Calculations with LDA in CP2K 2026.2 are used to determine the strain along [1-100] under uniaxial stress at which BN (P6_3/mmc) reaches a minimum direct gap of 3.38 eV, allowing a deviation of 0.01 eV. Calculations are available only at -3, -1.5, 0, +1.5 and +3 %, so the answer can be given only in terms of these settings.

The first run, at 0 %, gives 3.44 eV. With the value too high and only one point available, it is unclear which way the setting should move, so a further run is made at +1.5 %, where the result is 3.39 eV. This lies within the tolerance of the target, and the search therefore ends here.